## Finding the strain along [010] under uniaxial stress that gives Si9SnC2 (Cm) a chosen mean nearest-neighbour distance

At which strain along [010] under uniaxial stress does the mean nearest-neighbour distance of Si9SnC2 (Cm) come to 2.071 Å, within 0.001 Å? This is answered with LDA in SIESTA. The available runs are limited to -3, -2, -1 and 0 %.

At 0 %, the first run gives 2.080 Å. The result so far is too high. Since stretching a crystal usually moves its atoms apart, the next setting is -2 %. It gives 2.074 Å. A straight line through the last two points crosses the target at about -3.0 %. The run at -3 %, the nearest setting, gives 2.071 Å. The result is close enough to the target. The search took three runs.